Using MACE-MPA-0 in MACE 0.3.16, I calculate the maximum zone-centre phonon frequency without LO shift of one candidate at a time, looking among 10 crystals of space group P6_3/mmc for a value of 266.4 cm⁻¹ within 20.0 cm⁻¹.

Earlier calculations supply the following mean nearest-neighbour distances for the candidates.

\begin{tabular}{lr}
\hline
candidate & mean nearest-neighbour distance (Å) \\
\hline
MgNb2 & 2.77 \\
TaB2 & 1.96 \\
RbVCl3 & 2.70 \\
NbP & 2.46 \\
ZrAlNi2 & 2.52 \\
LiIn2Cu3 & 2.56 \\
TaSn & 2.73 \\
Ti2VC2 & 2.08 \\
GaAu2 & 2.74 \\
ZrMoN2 & 2.21 \\
\hline
\end{tabular}

Guide for the choice: in earlier results for crystals of space group P6_3/mmc, crystals with a larger mean nearest-neighbour distance have mostly had a lower maximum zone-centre phonon frequency without LO shift.

1. The first candidate is ZrAlNi2, and its maximum zone-centre phonon frequency without LO shift comes out as 330.6 cm⁻¹.
2. Too high. I pick LiIn2Cu3, with a larger mean nearest-neighbour distance of 2.56 Å, and get 264.1 cm⁻¹.

This crystal meets the target, which ends the search after two runs.